The question is which of 14 crystals that contain magnesium has a minimum direct gap of 1.93 eV, within 0.10 eV. I calculate the minimum direct gap with LAK in VASP 6.6.1, one candidate at a time. I did not relax the structures in this step. They had been relaxed with PBEsol beforehand.

The table below gives the known mean atomic mass of each candidate.

<table>
<tr><th>candidate</th><th>mean atomic mass (u)</th></tr>
<tr><td>MgSeO4 (Cmcm)</td><td>27.9</td></tr>
<tr><td>MgCd4Te2Se3 (R3m)</td><td>96.6</td></tr>
<tr><td>NaMgAs (P4/nmm)</td><td>40.7</td></tr>
<tr><td>Mg4ZrGeO8 (C2/m)</td><td>27.8</td></tr>
<tr><td>MgV2O6 (C2/m)</td><td>24.7</td></tr>
<tr><td>Mg2ZnCdO4 (P4/mmm)</td><td>36.3</td></tr>
<tr><td>CaMgSO (R3m)</td><td>28.1</td></tr>
<tr><td>La2MgO4 (I4/mmm)</td><td>52.3</td></tr>
<tr><td>Mg4TeO7 (F-43m)</td><td>28.1</td></tr>
<tr><td>MgCd5SeS5 (P3m1)</td><td>68.8</td></tr>
<tr><td>MgPb2S3 (Pmn2_1)</td><td>89.1</td></tr>
<tr><td>Mg6Cd2SeS7 (Cm)</td><td>42.1</td></tr>
<tr><td>MgCd2Se3 (Immm)</td><td>81.0</td></tr>
<tr><td>LaMgScO4 (I4mm)</td><td>38.9</td></tr>
</table>

Earlier results for crystals that contain magnesium show that those with a higher mean atomic mass mostly have a smaller minimum direct gap. This relation guides the choice among the candidates.

For Mg4ZrGeO8, the first candidate, I get 3.64 eV. The value lies above the target, which points to a higher mean atomic mass. The next candidate is MgCd5SeS5, with 68.8 u, and it yields 1.88 eV. That matches the target of 1.93 eV, and the search ends after two runs.